We seek the biaxial strain in the (001) plane at which the density of NdAlGe (I4_1md) comes to 6.51 g/cm³, within 0.01 g/cm³. Each run is a calculation with LDA in VASP. The available runs are limited to -1.2, 0, +1.2 and +2.4 %.

The search starts at +2.4 %, where the value is 6.21 g/cm³.

At this stage the value is too low. Because stretching a crystal usually lowers its density, the search moves to 0 %. The result is 6.39 g/cm³.

A linear estimate from the last two runs puts the target near -1.6 %. We run at -1.2 %, the closest available setting, and obtain 6.50 g/cm³.

The tolerance is satisfied. The search therefore ends.